## Log: screening crystals that contain oxygen by minimum direct gap

Question for this entry: which of the 11 crystals that contain oxygen reaches a minimum direct gap of 1.95 eV (within 0.20 eV)? Each candidate gets its own PBEsol+D3(BJ) calculation in SIESTA 5.4.2. Before these runs, the structures were relaxed with r2SCAN. Known beforehand for all candidates: the mean atomic mass, as follows.

```
candidate  structure  mean atomic mass (u)
Ga2O3           C2/m                  37.5
KIO3             R3m                  42.8
Ba2Sb2O5      P2_1/c                  66.5
MgSiO3           R3c                  20.1
Ba3BPO7       P6_3mc                  47.1
ZnSiO3           R3m                  28.3
LaSO            Cmce                  62.3
AlPO4         P3_121                  20.3
MgZnCd2O4     Cmc2_1                  47.3
ZnAlInO4        Imma                  38.7
MgBi2O6     P4_2/mnm                  59.8
```

From what I have seen before for crystals that contain oxygen, the minimum direct gap tends to fall as the mean atomic mass rises. I pick candidates on that basis. For Ba2Sb2O5, the first candidate, the result is 1.67 eV. Below target. Next candidate: LaSO, mean atomic mass 62.3 u, which is lower. It gives 1.93 eV. Close enough to 1.95 eV. This is the one.